Among 10 crystals that contain titanium, I search for a formation energy of -0.743 eV/atom within 0.040 eV/atom, using rVV10 in VASP for one candidate after another.

I list below the mean nearest-neighbour distance of each candidate, as known from earlier calculations.

| candidate | structure | mean nearest-neighbour distance (Å) |
|---|---|---|
| TiNb | CsCl type | 2.8416 |
| TiCu2Au | F-43m | 2.6895 |
| TiFeTe4 | P2/m | 2.6906 |
| Ti4AlGeC2 | P-6m2 | 2.3038 |
| Ti2VSi4Ge2 | C222 | 2.5755 |
| Ti2TaSi4Ge2 | C222 | 2.5892 |
| Ti2MoSe2S4 | P3m1 | 2.4726 |
| TiCoSi | Pnma | 2.4012 |
| Ti4AlPbC2 | P-6m2 | 2.3506 |
| HfTiS6 | Pm | 2.3157 |

Among crystals that contain titanium, those with a larger mean nearest-neighbour distance have mostly shown a higher formation energy in earlier results. I relied on this when selecting candidates.

My first calculation is for Ti2VSi4Ge2 and gives -0.300 eV/atom.

The result is too high. I move to a smaller mean nearest-neighbour distance and try TiCoSi (2.4012 Å), which gives -0.732 eV/atom.

It matches the target of -0.743 eV/atom, so the search ends with this crystal.